The question is at which biaxial strain in the (001) plane the in-plane stress of GeO2 (Pbcn) reaches −6.810 GPa, within 0.700 GPa. Calculations with PBEsol in the unnamed plane-wave code are used to answer it. The accessible settings are limited to -1.5, -0.75, +0.75 and +1.5 %.

At +0.75 %, the first calculation gives 3.144 GPa. Because more stretching needs more tensile stress, the search can respond to a value that is too high in a definite way. It continues with −1.5 %. That run gives −7.012 GPa. This lies within the tolerance of the target, and the search ends. An interpolation between the runs places the exact value of −6.810 GPa near −1.455 %.